### Pressure needed for a chosen lattice parameter c in Mn3FeGe4 (R3)

For Mn3FeGe4 (R3), we look for the pressure that brings the lattice parameter c to 8.07 Å, to within 0.01 Å, using MACE-MPA-0 calculations in MACE. The available settings are limited to 0, 2, 4 and 6 GPa.

At 0 GPa, the first result is 8.18 Å. The value so far is too high. Since pressure usually shortens the lattice parameters, the next run uses 4 GPa, which gives 8.09 Å. The result moved toward the target without reaching it, so 6 GPa comes next. It gives 8.04 Å. Between 4 GPa and 6 GPa, two adjacent settings, the result passes 8.07 Å, yet neither one lands within tolerance. The nearest is 4 GPa, giving 8.09 Å. A linear estimate places the crossing near 4.8 GPa.